Finding the biaxial strain in the (0001) plane that gives NiRuBi2 (P-3m1) a chosen density

The aim is to find the biaxial strain in the (0001) plane at which NiRuBi2 (P-3m1) has a density of 11.428 g/cm³, within 0.020 g/cm³. The runs were made with PBE in VASP. Calculations can be run only at the settings -0.8, 0, +0.8 and +1.6 %, so the answer has to be taken from among these values.

At -0.8 %, the first run yields 11.742 g/cm³. Here the value is too high, and stretching a crystal usually lowers its density. This points to 0 % as the next setting, which yields 11.641 g/cm³. Following a straight line through the last two runs, the target lies near +1.69 %. The next run uses +1.6 %, the nearest setting, and gives 11.438 g/cm³. This meets the target of 11.428 g/cm³ within the tolerance, and no further runs are needed.